We have 8 crystals of space group C2/c that contain oxygen and want one with a band gap of 3.972 eV, give or take 0.200 eV. Each candidate gets its own r2SCAN calculation in VASP. The structures come from an earlier relaxation with PBEsol. We already know the mean atomic mass for all candidates. Here are the values.

```
candidate  mean atomic mass (u)
SnO2                         50
ScCuW2O8                     50
NaAlSi2O6                    20
Zn2Te3O8                     49
InAgO                        80
NaTaGeO5                     45
LaB3O6                       27
RbNaTiO3                     34
```

Among crystals of space group C2/c that contain oxygen, a higher mean atomic mass mostly goes with a smaller band gap, according to earlier results. The search uses this to pick its next candidate.

1. First up is NaAlSi2O6, yielding 6.231 eV.
2. Too high. We turn to RbNaTiO3, whose mean atomic mass is higher at 34 u, and obtain 4.084 eV.

This is the crystal the search is after, found after two runs.